# Finding the pressure at which InP (zinc blende) reaches a target band gap

The band gap of InP (zinc blende) is to reach 0.54 eV, within 0.03 eV, by a suitable choice of pressure. Calculations with PBEsol in Quantum ESPRESSO find it. We may compute the crystal at 0, 2, 4 and 8 GPa and at no other setting.

A first run at 2 GPa yields 0.70 eV. The value is above the target, but one point gives no direction. A second run at 0 GPa gives 0.56 eV. Close enough to 0.54 eV, within the tolerance. Done.